**Search for a prescribed density of states near the Fermi level among films that contain tantalum**

Using the unnamed code with PBEsol, we screen 13 films that contain tantalum one by one for a density of states near the Fermi level of 0.83 states/eV per atom within 0.02 states/eV per atom.

Earlier calculations give the mean nearest-neighbour distance of each candidate:

| candidate | crystal structure | film | mean nearest-neighbour distance (Å) |
|---|---|---|---|
| Ta2CoRu(110) | P4/mmm | 4.3 Å | 2.47 |
| TaW2Si6(100) | C2/m | 11.9 Å | 2.57 |
| TiTa4Mo5(110) | P4/mmm | 9.0 Å | 2.69 |
| TiTaCN(11-20) | R3m | 7.7 Å | 2.07 |
| Ta5CoMo4(110) | – | 9 Å, Co at the surface | 2.64 |
| TiTaAl2Ru4(11-20) | R-3m | 10.7 Å | 2.56 |
| Ta3WMo2(010) | Amm2 | 8.0 Å | 2.59 |
| Ta2NbN3(10-10) | P-62c | 4.5 Å | 2.00 |
| Ta3CN2(010) | Cm | 8.9 Å | 2.13 |
| ZrTa2C3(100) | P2_1/m | 5.5 Å | 2.10 |
| TiTaSi2Ge2(100) | C2 | 4.2 Å | 2.54 |
| Ta3Mo9As4N8(10-10) | – | 7 Å, As at the surface | 2.20 |
| TaMo2(100) | Fmmm | 7.9 Å | 2.63 |

Earlier results show that films that contain tantalum with a larger mean nearest-neighbour distance mostly have a higher density of states near the Fermi level. The selection follows this trend.

Ta3WMo2(010) is tried first, with a density of states near the Fermi level of 1.03 states/eV per atom. To lower the result, the next candidate has a smaller mean nearest-neighbour distance: Ta2CoRu(110) at 2.47 Å, yielding 0.83 states/eV per atom. With this result, the crystal matching 0.83 states/eV per atom is found.